Out of 10 crystals that contain scandium, which one has a maximum zone-centre phonon frequency without LO shift of 692.51 cm⁻¹ (within 20.00 cm⁻¹)? To find out, we calculated the maximum zone-centre phonon frequency without LO shift for the candidates one after the other, using PET-OMat-S in UPET 0.3.1. Earlier calculations give us the bulk modulus of each candidate, listed in the following table.

```
candidate    structure  bulk modulus (GPa)
ScTaPd2Si2         R3m               140.1
Sc2Fe3Ru3C2      P-4m2               166.6
ScNbO4          P2_1/c               191.7
Y3Sc4GaN8         Pmmm               172.2
Sc2GaIn2N5        C2/m               173.2
Sc2Ga3InN6        P31m               140.1
Li2ScVRh4         R-3m               138.6
Sc2AlAg5          R-3m                88.7
Sc4In3N7          C2/m               179.0
YSc6GaN8          C2/m               184.8
```

Among crystals that contain scandium, earlier results show that a higher maximum zone-centre phonon frequency without LO shift is mostly found where the bulk modulus is higher. This guided our choice. The first candidate is Sc2Ga3InN6, and its maximum zone-centre phonon frequency without LO shift comes out as 631.85 cm⁻¹. This is too low, so next we tried a crystal with a higher bulk modulus: Sc2Fe3Ru3C2, whose bulk modulus is 166.6 GPa. It gives 690.21 cm⁻¹. This matches 692.51 cm⁻¹ within the tolerance, so the search is over.